## Searching crystals that contain lithium for a target maximum zone-centre phonon frequency without LO shift

To find a crystal among 12 crystals that contain lithium with a maximum zone-centre phonon frequency without LO shift of 343.47 cm⁻¹ to within 20.00 cm⁻¹, sequential SevenNet-0 calculations were carried out in SevenNet 0.13.0.

Prior calculations supplied the volume per atom for the candidates, which is tabulated as follows.

| candidate | volume per atom (Å³) |
|---|---|
| LiTaNbAgO6 (R3) | 12.04 |
| LiAg5F6 (P-3m1) | 14.13 |
| NaLiTa2O6 (Cmmm) | 11.94 |
| LiCuPd (Imma) | 15.47 |
| LiMg2Cd3O8 (R3m) | 13.16 |
| Li6GaIn5 (P3m1) | 19.82 |
| Na2Li2SeO (R3m) | 17.21 |
| Li2TaSbO6 (R3) | 10.78 |
| KLiTa2O6 (C2) | 14.21 |
| SrLiLaHf3O9 (P3m1) | 14.09 |
| LiYbRhSb (F-43m) | 18.12 |
| Li6Hf2Se7 (C2/c) | 21.55 |

Previous results on crystals that contain lithium showed the volume per atom and the maximum zone-centre phonon frequency without LO shift mostly moving in opposite directions, those with a larger volume per atom having a lower maximum zone-centre phonon frequency without LO shift. This guided the search.

The first candidate was LiYbRhSb, with a calculated maximum zone-centre phonon frequency without LO shift of 303.79 cm⁻¹. This result was too low, so a crystal with a smaller volume per atom was taken next: LiCuPd, with 15.47 Å³, gave 338.58 cm⁻¹. This crystal was accordingly the one sought, and no further candidates were examined after two runs.